Using r2SCAN+D3(BJ) in VASP, we searched for the strain along [010] under uniaxial stress at which Al2Ge4O11 (P-1) has a volume per atom of 13.498 Å³, within 0.005 Å³. Only -1, -0.5, 0, +0.5 and +1 % are available as settings for the runs.

A first calculation at 0 % yields 13.442 Å³. It is known that stretching a crystal usually gives it more volume. The result so far was too low, so the next setting was +0.5 %. This gave 13.472 Å³.

A straight line through the last two runs reaches the target at about +0.93 %. The nearest available setting is +1 %, which gives 13.501 Å³. This is within the tolerance, and the search ends.

Each run from the steps above is given in the table below, in the order performed.

```
strain (%)  volume per atom (Å³)
0                         13.442
0.5                       13.472
1                         13.501
```